## Matching a wanted formation energy within crystals of space group R-3m

Which of 10 crystals of space group R-3m has a formation energy of 0.5138 eV/atom, within 0.0500 eV/atom? The formation energy is calculated for one candidate at a time with PBEsol in SIESTA. Earlier calculations provide the mean nearest-neighbour distance for every candidate, as shown in the following table.

| candidate | mean nearest-neighbour distance (Å) |
|---|---|
| GaCuSe2 | 2.36 |
| GaCuTe2 | 2.79 |
| AlCoAg2 | 2.73 |
| Hf2Nb3C5 | 2.25 |
| GaCuS2 | 2.22 |
| CdSi2 | 2.56 |
| Zr3Hf2C5 | 2.32 |
| GaCuO2 | 1.89 |
| CoAg | 2.68 |
| GeBi2Te2Se2 | 2.93 |

In earlier results for crystals of space group R-3m, the formation energy mostly rises with the mean nearest-neighbour distance, so that a larger mean nearest-neighbour distance goes with a higher formation energy. The candidates are chosen accordingly.

1. The first crystal to be calculated is GaCuSe2, and the result is -0.1410 eV/atom.
2. The last result falls short of the target, so CoAg is calculated next, with a larger mean nearest-neighbour distance of 2.68 Å. It gives 0.4843 eV/atom.

This value matches 0.5138 eV/atom within the tolerance, so this crystal is the one that was looked for.